The share of Y replaced by Ga giving YCuO2 (P6_3/mmc) a lattice parameter c of 11.5016 Å (within 0.0040 Å) is sought. Each run uses SevenNet-l3i5 in SevenNet. Runs are available only at 0, 25, 50, 75 and 100 %.

The first calculation, at 0 %, gives 11.4607 Å.

Result of the first run is below the target. That run already sat at the limit of the range, so the search can only move one way. 25 % gives 11.4794 Å.

A line through the last two results gives about 55 %. Nearest setting is 50 %, result 11.5011 Å.

The result is close enough to 11.5016 Å. Search ends.